For Ge9C (Cm), we look for the biaxial strain in the (010) plane at which the volume per atom comes to 21.220 Å³ within 0.070 Å³. All runs use PET-MAD-S 1.6 and are done in UPET. Runs can be done at -1.5, 0, +1.5 and +3 %, but not at any setting in between or beyond.

The first run, at −1.5 %, gives 19.861 Å³. The current result is too low. Given that stretching a crystal usually gives it more volume, the setting +1.5 % is the sensible next step, and it yields 20.731 Å³. A straight line through the last two runs reaches the target at about +3.2 %. The nearest available setting is +3 %, which gives 21.202 Å³. That is close enough to the target of 21.220 Å³, so the search ends after three runs.